# Adjustment of strain along [100] under uniaxial stress to set the mean nearest-neighbour distance of TiNbN2 (P4/mmm)

This section determines, by PBE calculations in the unnamed code, the strain along [100] under uniaxial stress that brings the mean nearest-neighbour distance of TiNbN2 (P4/mmm) to 2.1668 Å within 0.0004 Å. Calculations are available only at the following settings: -2, -1, 0, +1 and +2 %.

A first calculation at 0 % returns 2.1629 Å. This is too low. A single run does not show the direction of change, so a second run is made at -1 %, giving 2.1648 Å. A straight line through the two most recent runs puts the target at roughly -2.1 %. The next run uses -2 %, the closest possible setting, and yields 2.1668 Å. The result lies within the tolerance, so the search ends here.